For NbN (NiAs type), the biaxial strain in the (11-20) plane is sought that yields a maximum zone-centre phonon frequency without LO shift of 655.72 cm⁻¹, with a tolerance of 1.00 cm⁻¹. Answers are obtained from r2SCAN calculations carried out with VASP 6.6.1. Runs could be performed exclusively at -0.5, 0, +0.5 and +1 %, and no intermediate settings were considered.

We begin at −0.5 %, which gives 672.71 cm⁻¹. A result that is too high at the outermost setting leaves only one direction open. The subsequent run therefore used 0 %, for which the value was 664.18 cm⁻¹. A linear estimate based on the last two runs places the target near +0.50 %. The closest available setting is +0.5 %, which yields 655.74 cm⁻¹. The result agrees with the target of 655.72 cm⁻¹ within the tolerance, which concludes the search.